A wanted ionisation energy among films that contain hydrogen

Question: which of 8 films that contain hydrogen reaches an ionisation energy of 4.20 eV, within 0.10 eV? Candidates are taken one by one and calculated with PBE+D3(BJ) in GPAW. Structural relaxation was done first, with PBEsol, and the calculations here were run on the resulting structures. For each candidate, the band gap is already available from earlier work. The table lists them.

| candidate | crystal structure | film | band gap (eV) |
|---|---|---|---|
| Mg3H2I2Cl2(100) | – | 7 Å, I at the surface | 2.481 |
| NaHO(010) | P2_1/m | 8.4 Å | 2.714 |
| Sr2MgH6(10-10) | P-3m1 | 18.7 Å | 1.663 |
| Mg3H2Br2Cl2(100) | – | 7 Å, Br at the surface | 4.147 |
| Li2HCl(10-10) | R-3m | 3.8 Å | 3.569 |
| Mg3H2Cl2F2(100) | – | 7 Å, F at the surface | 4.716 |
| Mg3H2Cl4(100) | – | 7 Å, Cl at the surface | 4.450 |
| BaPbH6(11-20) | R-3m | 10.9 Å | 0.304 |

The choice is guided by a trend seen earlier for films that contain hydrogen. Those with a larger band gap mostly show a higher ionisation energy.

The search begins with Sr2MgH6(10-10), whose ionisation energy is 2.86 eV. Below the target. Next is NaHO(010), with a band gap of 2.714 eV, which is larger. The calculation gives 4.24 eV. That matches the target 4.20 eV within the tolerance, and the search ends after two runs.